The question is at which pressure the density of N (C2/c) equals 1.741 g/cm³, to within 0.030 g/cm³. It is answered by rVV10 calculations carried out in the unnamed code. Runs are available only at the following settings: 0, 2, 4, 6 and 8 GPa.

The first run is made at 0 GPa and gives 1.169 g/cm³. The current result is too low. It is known that pressure raises the density. Accordingly, 2 GPa is chosen next. Result: 1.473 g/cm³. The last two results, joined by a straight line, put the target near 3.8 GPa. The run is made at 4 GPa, the closest available setting, and gives 1.629 g/cm³. From a linear estimate the target lies at about 5.4 GPa. At 6 GPa, the nearest available setting, the value is 1.745 g/cm³. The search is terminated: the tolerance is satisfied after four runs.